Search over share of Si replaced by Sn for a prescribed Debye temperature of SiC (zinc blende)

At which share of Si replaced by Sn does SiC (zinc blende) attain a Debye temperature of 848.5 K, within a tolerance of 30.0 K? Calculations with LDA in VASP are used to answer this. Calculations are available only at the following settings: 0, 25, 50, 75 and 100 %.

At 0 %, the starting point, the calculation returns 1159.2 K. At the extreme setting used first, the computed value is too high. The remaining settings lie on a single side, and 25 % is taken next. It gives 842.7 K. This result is within the tolerance, and the search ends after two runs. From the runs on either side, the setting that gives exactly 848.5 K is estimated by interpolation to be about 24.5 %.